Worked exercise: searching films with (11-20) faces that contain sulfur for a given surface energy

Problem: among 9 films with (11-20) faces that contain sulfur, find one with a surface energy within 0.010 J/m² of 0.529 J/m². Method: LDA, in SIESTA 5.4.2, calculating one candidate after another.

We start from known values. The mean nearest-neighbour distance of each candidate has been calculated before, and the table shows the results.

```
candidate       crystal structure   film  mean nearest-neighbour distance (Å)
Ge2TeS(11-20)                 R3m  6.0 Å                               2.4995
Zn2SeS(11-20)                P3m1  5.8 Å                               2.3060
CdHgS2(11-20)                 R3m  6.2 Å                               2.4658
TiS(11-20)                WC type  9.7 Å                               2.4047
CdHgSeS(11-20)               P3m1  8.5 Å                               2.5067
MgSnCS(11-20)                 R3m  3.8 Å                               2.1403
NiS(11-20)              NiAs type  6.8 Å                               2.2055
MgCdTeS(11-20)                R3m  6.5 Å                               2.5027
Li2S(11-20)              P6_3/mmc  5.8 Å                               2.2994
```

Among films with (11-20) faces that contain sulfur, a larger mean nearest-neighbour distance mostly goes with a lower surface energy, according to earlier results. This helps us choose the next candidate.

Our first choice is Ge2TeS(11-20), which gives 0.558 J/m². This is too high, so we turn to a crystal with a larger mean nearest-neighbour distance: CdHgSeS(11-20), with 2.5067 Å. It gives 0.390 J/m². We are below the target, so we move to MgCdTeS(11-20), with a smaller mean nearest-neighbour distance of 2.5027 Å. Its result is 0.490 J/m². The last step is to compare the remaining candidates with the range the search now calls for. By the search rule and the results so far, a mean nearest-neighbour distance between 2.4995 Å and 2.5027 Å is needed to reach 0.529 J/m². None of the untried candidates has one. With three runs made in total, the search ends, and the closest result belongs to Ge2TeS(11-20), with 0.558 J/m².